Which of the crystals of space group I-4 has the required band gap?

Worked exercise: from a list of 9 crystals of space group I-4, identify one with a band gap of 3.8 eV, give or take 0.1 eV. The calculations use PBE0 in VASP and are done one by one. It should be borne in mind that the atomic positions and cell shapes come from a prior relaxation with PBE.

For every candidate the mean atomic mass is known beforehand, as listed here.

| candidate | mean atomic mass (u) |
|---|---|
| AlIn4Sb5 | 109.5 |
| In2CdTe4 | 121.8 |
| SiGe5N8 | 35.9 |
| Ga2CdTe4 | 108.9 |
| HfSi4GeN8 | 34.0 |
| HfGe5N8 | 46.7 |
| ZrSi4GeN8 | 27.7 |
| Si4GePbN8 | 36.0 |
| TiSi4GeN8 | 24.6 |

Among crystals of space group I-4, a higher mean atomic mass has mostly gone with a smaller band gap in earlier results, and this guides which candidate to try.

1. Starting with ZrSi4GeN8, the calculation gives 4.4 eV.
2. To bring the value down, we move to HfGe5N8, whose mean atomic mass of 46.7 u is higher. Its result is 3.2 eV.
3. From a linear estimate, a mean atomic mass of about 37.2 u should hit the target. Of the remaining crystals, Si4GePbN8 is closest at 36.0 u, and its result is 3.8 eV.

This is the crystal we were looking for, so the search ends here.